# The density across crystals of space group Pm-3n and the search for a chosen value

Calculations with RPBE in VASP 6.6.1 are used to search 8 crystals of space group Pm-3n for one whose density comes to 3.453 g/cm³, allowing a deviation of 0.600 g/cm³, with one candidate calculated at a time.

The search can draw on the mean atomic mass, known for every candidate and set out in the table below.

| candidate | mean atomic mass (u) |
|---|---|
| Ta3Sb | 166 |
| Bi | 209 |
| B | 11 |
| W | 184 |
| Sr | 88 |
| Zn | 65 |
| Ba | 137 |
| Ir | 192 |

Among crystals of space group Pm-3n, a higher mean atomic mass has mostly gone together with a higher density in earlier results, which provides a guide for the search. The search opens with Sr, for which the density comes to 2.470 g/cm³. With the value too low, the next choice is Ba, which has a higher mean atomic mass of 137 u and gives 3.247 g/cm³. This crystal thus meets the target of 3.453 g/cm³, which concludes the search.